### Number of layers as a control on the band gap of GaSe (P6_3mc)

The question here concerns GaSe (P6_3mc): for what number of layers is its band gap equal to 2.430 eV, within 0.060 eV? I address it with PBE0@PBE, as implemented in GPAW. Before these calculations, I relaxed the structures with a different method, PBE+D3(BJ). The available data are limited to the settings 1, 2, 3 and 4 layers.

A first calculation at 2 layers yields 2.866 eV. The value is above the target, and a single run does not show which way to go. A second calculation at 1 layer gives 3.546 eV. The direction was wrong. On the other side, at 3 layers, I find 2.582 eV. The last step went in the right direction but not far enough, so I moved further, to 4 layers. This gives 2.425 eV. This meets the target of 2.430 eV: at 4 layers, the value is 2.425 eV. The search took four runs.